The electronic permittivity of 15 crystals that contain tungsten is calculated one candidate at a time, with PBE in VASP 6.6.1, until one reaches 4.8 within 0.1. Values of the minimum direct gap, taken from earlier calculations, are listed for all candidates.

| candidate | structure | minimum direct gap (eV) |
|---|---|---|
| SrLaTlWO6 | F-43m | 2.489 |
| Sr2MgWO6 | I4/m | 3.001 |
| RbSrLaWO6 | F-43m | 2.574 |
| CsLiWO4 | I-4 | 4.706 |
| ZrWN2O2 | Pc | 1.334 |
| Li6WO6 | R-3 | 3.358 |
| Li2WGeO6 | R-3 | 3.074 |
| MgZnW2O8 | P2 | 3.117 |
| MgZn2WO6 | I4/m | 1.652 |
| HgWTeO6 | P-42_1m | 2.431 |
| WMoO6 | Amm2 | 1.503 |
| Ba2MgWO6 | Fm-3m | 2.906 |
| La2WO6 | R-3 | 3.104 |
| LiNbWO6 | R3 | 2.837 |
| WTeO6 | R-3 | 2.152 |

Earlier results for crystals that contain tungsten show that a larger minimum direct gap mostly goes with a lower electronic permittivity. This guides the choice of candidates.

CsLiWO4 is calculated first and gives 2.5.

The result lies below the target, so Li6WO6 is tried next, as its minimum direct gap is smaller (3.358 eV). It gives 3.7.

Drawing a straight line through the two most recent results points to a minimum direct gap of roughly 2.122 eV. Among the candidates left, WTeO6 lies closest, at 2.152 eV, and its calculation returned 6.1.

The last two results, joined by a straight line, suggest a minimum direct gap of about 2.805 eV. The nearest candidate still available is LiNbWO6 at 2.837 eV. It gives 5.7.

The value lies above the target, so MgZnW2O8 is chosen for its larger minimum direct gap, 3.117 eV. It yields 4.8.

That is close enough to the target, and this crystal is the one looked for.